Which share of As replaced by P gives AlGaIn2As4 (P-42m) a band gap of 0.254 eV, within 0.040 eV? To find out, we calculate the band gap with LDA in FLEUR at several settings. Before these calculations, the structures were relaxed with a different method, r2SCAN. The choice is restricted to 25, 50, 75 and 100 %, since these are the only settings at which a run can be made.

The first run, at 50 %, gives 0.479 eV. Too high, then. One point says nothing about direction, so we add a run at 100 % and obtain 1.085 eV.

By a straight-line estimate from the two latest runs, we need about 31 %. The closest setting is 25 %, which gives 0.272 eV. This result lies within the tolerance, which completes the search.